The task is to find, among 13 crystals that contain indium, one with a density of 7.073 g/cm³ to within 0.100 g/cm³. I run PBE in the unnamed plane-wave code for one candidate after another. Below, each candidate is listed with its mean atomic mass, which I already have.

```
candidate	structure	mean atomic mass (u)
In4Ru	I4/mmm	112.07
InCd2	rutile	113.21
ScInS3	P6/mmm	51.19
In2SiS5	Cmcm	52.25
Ga2InP3	I-4m2	57.86
GaIn3SbN	Cmmm	91.66
InSb3	Cu3Au type	120.03
In4Bi3P	I-42m	139.65
In3SbAs2	P3m1	102.68
In4Sb3As	P3m1	112.44
Al5InAs6	R3	58.27
GaIn3As4	P3m1	89.23
GaInTe3	P6mm	113.47
```

Among crystals that contain indium, a higher mean atomic mass has mostly gone with a higher density in earlier results, and this guides my choice. The search begins with In4Sb3As. Its density is 5.385 g/cm³. That is too low, so I take a crystal with a higher mean atomic mass next: InSb3, whose mean atomic mass is 120.03 u. It gives 7.146 g/cm³. That matches the target of 7.073 g/cm³ within the tolerance, and I stop after two runs.